A crystal with an effective electron mass of 0.443 mₑ, within 0.009 mₑ, is sought among 10 crystals of space group P31m. One candidate at a time is calculated with PBE in CP2K 2026.2. All crystal structures had previously been relaxed using PBEsol. We list the band gap of the candidates in the table below. The values are taken from earlier calculations.

| candidate | band gap (eV) |
|---|---|
| Sc2Ga3InN6 | 2.0 |
| Sc2AlGa3N6 | 2.5 |
| Sc2Al3InN6 | 2.7 |
| Al2Ga3InN6 | 2.2 |
| Al3GaB2N6 | 3.9 |
| Al3Ga2BN6 | 3.4 |
| ScAl2Ga3N6 | 2.8 |
| Sc6Al3Ga2BN12 | 2.3 |
| Sc6Al3GaB2N12 | 2.3 |
| Y2Ga3InN6 | 1.0 |

Earlier results for crystals of space group P31m show that those with a larger band gap mostly have a larger effective electron mass. This guides the choice among the candidates. Candidate 1 is Y2Ga3InN6. Its effective electron mass is 0.164 mₑ. Since the value is too low, Al3Ga2BN6 is taken next for its larger band gap of 3.4 eV. The result is 0.296 mₑ. Too low a result calls for a larger band gap. The candidate Al3GaB2N6, at 3.9 eV, gives 0.438 mₑ. This value is within the tolerance. The search ends with this crystal, after three runs.